Finding the pressure that gives CuI (zinc blende) a set entropy at 298 K

We calculate the entropy at 298 K of CuI (zinc blende) with PBEsol in Quantum ESPRESSO at several values of the pressure until it equals 43.2 J/(K·mol of atoms) within 0.1 J/(K·mol of atoms). The calculations can be run at 0, 0.5, 1 and 2 GPa and at no other setting.

At 0 GPa: 44.4 J/(K·mol of atoms). Since the first run, at an end setting, already gave a value that is too high, only one side is left. Next: 1 GPa, giving 43.8 J/(K·mol of atoms). Drawing a straight line through the last two results gives roughly 2.00 GPa. The closest setting, 2 GPa, yields 43.2 J/(K·mol of atoms). This is within the tolerance of the target, so the search ends.

The runs are listed below in the order in which they were made.

| pressure (GPa) | entropy at 298 K (J/(K·mol of atoms)) |
|---|---|
| 0 | 44.4 |
| 1 | 43.8 |
| 2 | 43.2 |